### The ionisation energy of films with (110) faces and the search for a set value

We have 13 films with (110) faces. We want one whose ionisation energy is 7.5 eV, give or take 0.1 eV. The ionisation energy comes from revTPSS calculations in VASP 6.6.1, one crystal after another. The crystal structures were relaxed beforehand with PBE. Each candidate's band gap has been calculated before. The values are listed below.

| candidate | crystal structure | film | band gap (eV) |
|---|---|---|---|
| HfC(110) | zinc blende | 10.7 Å | 0.256 |
| MgCO3(110) | Pnma | 7.0 Å | 4.092 |
| YSc2InN4(110) | – | 10 Å, In at the surface | 0.404 |
| YSc2In2N5(110) | I4mm | 7.0 Å | 0.446 |
| YSc2AlN4(110) | – | 10 Å, Al at the surface | 0.436 |
| InP(110) | zinc blende | 6.3 Å | 0.675 |
| YSc2GaN4(110) | – | 10 Å, Ga at the surface | 0.292 |
| SiGe(110) | zinc blende | 9.9 Å, H-capped | 1.083 |
| MgSnP2(110) | I-42d | 4.2 Å | 1.658 |
| BN(110) | zinc blende | 5.1 Å | 2.658 |
| LiInTe2(110) | I-42d | 13.8 Å | 1.800 |
| BaSrCl2F2(110) | Imma | 4.3 Å | 5.931 |
| YScInN3(110) | I4mm | 9.5 Å | 0.780 |

Earlier results for films with (110) faces give a useful rule. A larger band gap mostly comes with a higher ionisation energy. So the band gap guides the choice.

The search begins with YScInN3(110), which gives 3.7 eV.

This is too low. So the next crystal should have a larger band gap. We take BaSrCl2F2(110), with band gap 5.931 eV. It gives 7.5 eV.

The result is within the tolerance of the target. We have found the crystal.